The task is to find the biaxial strain in the (11-20) plane that puts the band gap of Mg4Ta2O9 (P-3c1) at 4.301 eV, with a tolerance of 0.008 eV. We calculate with rev-vdW-DF2, using CP2K 2026.2. The crystal structures were relaxed beforehand with PBEsol, a different method from the one used here. The available settings are -2, -1, 0, +1 and +2 %. There are no runs at any other setting.

We start at 0 %. That gives 4.280 eV. Too low, and one run alone gives no direction. At +2 % the result is 4.340 eV. A straight line through the last two runs reaches the target at about +0.7 %. The nearest available setting is +1 %, which gives 4.318 eV. So the target of 4.301 eV is bracketed by the neighbours 0 % and +1 %, yet both fall outside the tolerance. That ends the search with no setting found. +1 % is closest, giving 4.318 eV. On a straight line between the two, the target would sit at about +0.6 %.